The task is to find the share of Sb replaced by P that gives AlGa5Sb6 (Cm) a maximum zone-centre vibration frequency of 337 cm⁻¹. The result may differ from the target by 10 cm⁻¹. Each run uses PET-MAD-S 1.6 in UPET. Calculations are available only at 0, 16.7, 50 and 83.3 %.

At 16.7 %, the first run gives 370 cm⁻¹. The value so far is too high. The direction of change is not yet known. A run at 50 % is made to find it. It gives 404 cm⁻¹. The change moved away from the target. So the search turns to 0 %, on the other side. The result is 318 cm⁻¹. The search ends without a match. The target 337 cm⁻¹ falls between the results of the neighbouring settings 0 % and 16.7 %. Neither lies within the tolerance. The best of the two is 0 %, at 318 cm⁻¹. Interpolating linearly, the target would be reached near 6 %.

The following table collects every run described so far. The rows follow the order of the calculations.

```
share replaced (%)  max. vibration at Γ (cm⁻¹)
16.7                                       370
50                                         404
0                                          318
```